Which of the point defects in crystals that contain sulfur meets a target change in volume per atom?

This study searches 15 point defects in crystals that contain sulfur for a change in volume per atom of −0.9 % within 0.2 %. Each candidate is evaluated in turn with PET-OMat-S+D3(BJ) as implemented in UPET 0.3.1. The distance to the site's neighbours of each candidate, known from earlier calculations, is listed below.

```
candidate,crystal structure,defect,mean distance to neighbours (Å)
Sn4Se3S5,P3m1,11.1% Br,2.89
PtSnS,P2_13,25% I,2.72
Mo2TeS3,P3m1,"Sb-doped, cell of 24 atoms",2.78
W2SeS3,P3m1,"Te-doped, cell of 24 atoms",2.71
CdS,wurtzite,"Al-doped, cell of 36 atoms",2.29
ZrHfSnS6,P3m1,"Se-doped, cell of 36 atoms",2.68
Hf5Se4S6,P3m1,"Y-doped, cell of 45 atoms",2.69
W2Mo3Se7S3,Cm,"As-doped, cell of 30 atoms",2.56
WMoTeS3,P3m1,16.7% Bi,2.96
CuSbS2,Pnma,"Ti-doped, cell of 32 atoms",2.36
ZrHfS4,P-3m1,"Sb-doped, cell of 24 atoms",2.91
Ga8Se7S,P3m1,14.3% As,2.49
Y4As2S3,P-6m2,"Cd-doped, cell of 27 atoms",2.69
ZrHf2SnS8,P2/m,"Ti-doped, cell of 24 atoms",2.46
Mo4Se3S5,P3m1,"Fe-doped, cell of 36 atoms",2.30
```

Previous results for point defects in crystals that contain sulfur reveal a positive correlation: those with a larger distance to the site's neighbours mostly exhibit a larger change in volume per atom. This informs the order of evaluation. The search starts with WMoTeS3 with 16.7% Bi, yielding 4.2 %. The result is above the target, so Ga8Se7S with 14.3% As, with a smaller distance to the site's neighbours of 2.49 Å, is calculated next and gives −0.9 %. The target is reproduced within the tolerance, and this crystal is accordingly selected.